Calculations with rev-vdW-DF2 in VASP were used to establish at which number of layers the band gap of MoS2 (P6_3/mmc) comes to 0.99 eV, with a tolerance of 0.04 eV. No settings other than 1, 2, 3 and 4 layers are accessible in the calculations.

The first run, at 1 layer, gave 1.75 eV.

The first run was made at the extreme end of the available settings, and its result was too high. Only settings on one side therefore remain, and 3 layers was taken next. It gave 1.09 eV.

Since the target was approached but not reached, the setting was taken further to 4 layers, where 0.99 eV was obtained.

The required value of 0.99 eV is reproduced within the tolerance. No further settings were tried.

All runs described above are listed in the following table in the order in which they were carried out.

```
layers  band gap (eV)
1                1.75
3                1.09
4                0.99
```